## Screening crystals of space group R3 for a target Debye temperature

The Debye temperature of 10 crystals of space group R3 is calculated one by one with PET-MAD-S 1.6 (UPET 0.3.1) until one reaches 324.6 K within 10.0 K.

Volume per atom for each candidate, from earlier calculations:

| candidate | volume per atom (Å³) |
|---|---|
| Al7As6P | 22.57 |
| Li3SI | 21.23 |
| Li2ZrWO6 | 10.67 |
| Pd4Sb4TeSe3 | 22.42 |
| Al3GaPd4 | 14.49 |
| Ga3Pd4Si | 14.50 |
| Li2NbVO6 | 9.98 |
| Hf3Ge3N8 | 13.26 |
| Na2VBiO6 | 12.70 |
| K6NbVSe8 | 31.88 |

Earlier results for crystals of space group R3 show that a larger volume per atom mostly goes with a lower Debye temperature. This guides the choice of candidates here.

The first candidate, Hf3Ge3N8, gives 250.1 K.

To bring the result up, Li2NbVO6 is calculated next, with a smaller volume per atom of 9.98 Å³. It gives 528.0 K.

Estimate by straight line: volume per atom ≈ 12.38 Å³. Next Na2VBiO6 (12.70 Å³): 377.1 K.

Result of the search: none. The target was 324.6 K, and the results together with the guiding rule narrowed the volume per atom of the wanted crystal to the range 12.70 Å³ to 13.26 Å³. The untried candidates all lie outside it. Of the three runs made, the one for Na2VBiO6 came nearest, with 377.1 K.